# Finding the strain along [010] under uniaxial stress that gives Zr3Hf2VN6 (C2) the wanted transverse strain

Using PBEsol in the unnamed plane-wave code, we look for the strain along [010] under uniaxial stress at which Zr3Hf2VN6 (C2) reaches a transverse strain of −0.44 %, allowing 0.08 % either way. Runs can only be done at the following settings: -3, -1.5, +1.5 and +3 %.

At −3 %, the first calculation gives 0.87 %. Running −1.5 % next gives 0.43 %. The choice of side comes from the fact that a crystal that is stretched in one direction usually shrinks across it, and the value before it was too high. A straight line through the last two runs reaches the target at about +1.5 %. The nearest available setting is +1.5 %, which gives −0.43 %. This falls inside the tolerance, so the search is finished.